### Finding the shear strain between [0001] and [11-20] that gives Si3N4 (P31c) a chosen minimum direct gap

Target: a minimum direct gap of 4.604 eV ± 0.009 eV for Si3N4 (P31c). Setting varied: shear strain between [0001] and [11-20]. Method: PBEsol, run in Quantum ESPRESSO 7.5. Runs are possible only at the following settings: 0, +1.8, +3.6 and +5.4 %.

At +1.8 % the first run gives 4.566 eV. Too low. With one run the direction is unknown, so a second run is made at +3.6 %. It gives 4.509 eV. Drawing a straight line through the last two results puts the target near +0.6 %. The run at 0 %, the nearest setting, gives 4.604 eV. The target is met at 0 % (4.604 eV) after three runs.